Sought here is the biaxial strain in the (001) plane at which Al4SbAs3 (P-43m) attains a band gap of 0.60 eV, within 0.01 eV, as calculated with PBEsol in GPAW 26.7.0. For this search, the permitted settings are 0, +0.75, +1.5 and +2.25 % and no others.

The first run, at 0 %, gives 0.66 eV. Because the opening run already used the outermost setting and came out too high, the search could move in one direction only. The next run used +0.75 %, with the result 0.62 eV. The last step went the right way but not far enough, so the next run is at +2.25 %, further on. It gives 0.52 eV. With the target bracketed by +0.75 % and +2.25 %, the run at +1.5 % follows, giving 0.57 eV. No setting reaches the target. The results for the neighbouring settings +0.75 % and +1.5 % lie on either side of 0.60 eV, but neither is within the tolerance. Closest is +0.75 %, at 0.62 eV. A straight line between the two results crosses 0.60 eV at about +1.05 %.